The target is a volume per atom of 15.009 Å³ for InAgO2 (R-3m), within 0.050 Å³. I varied the biaxial strain in the (0001) plane and calculated each setting with PBEsol in VASP. I can only run it at 0, +1.2, +2.4 and +3.6 %.

The first run, at +2.4 %, gives 15.161 Å³.

The current value is too high. The relevant fact here is that stretching a crystal usually gives it more volume. Following it, the next setting is +1.2 %. That run gives 14.910 Å³.

So there is no setting that works. 15.009 Å³ lies between what +1.2 % and +2.4 % give, and they are adjacent. Both results are outside the tolerance. Of the two, +1.2 % is closer at 14.910 Å³. A straight-line estimate gives about +1.7 % for the target.